**Using the share of Hg replaced by Mg to reach a given mean nearest-neighbour distance for HgTe (zinc blende)**

At what share of Hg replaced by Mg does the mean nearest-neighbour distance of HgTe (zinc blende) reach 2.797 Å, to within 0.002 Å? We answer this with calculations using PBEsol in Quantum ESPRESSO. The runs are restricted to 0, 25, 50, 75 and 100 %, and no other settings can be used.

We start at 100 %, which gives 2.788 Å. At the extreme setting the value is too low. With no setting further out to try, the search has to continue on the opposite side, and 75 % is the next candidate. Its result is 2.791 Å. A linear estimate from the last two runs puts the target at about 25 %. The nearest setting we can use is 25 %, giving 2.806 Å. From a straight line through the two most recent points, the target lies near 55 %. At 50 %, the nearest available setting, the result is 2.796 Å. As this falls within the tolerance, we stop the search, having made four runs in total.

For reference, all of the runs are collected in the following table in the order they were made.

| share replaced (%) | mean nearest-neighbour distance (Å) |
|---|---|
| 100 | 2.788 |
| 75 | 2.791 |
| 25 | 2.806 |
| 50 | 2.796 |